We seek the biaxial strain in the (111) plane at which ZnSe (zinc blende) has a strain normal to the plane of 0.66 %, to within 0.10 %, and determine it with PET-OMat-S+D3(BJ) calculations in UPET. Only a discrete set of settings can be examined here, namely -2, -1, +1 and +2 %.

We begin at +1 % and obtain −0.63 %.

It helps here to recall that a crystal that is stretched in a plane usually gets thinner across it. The value obtained so far is too low, so the next run uses −1 %, on the side this indicates, and yields 0.65 %.

The result meets the target of 0.66 % within the tolerance, which ends the search after two runs.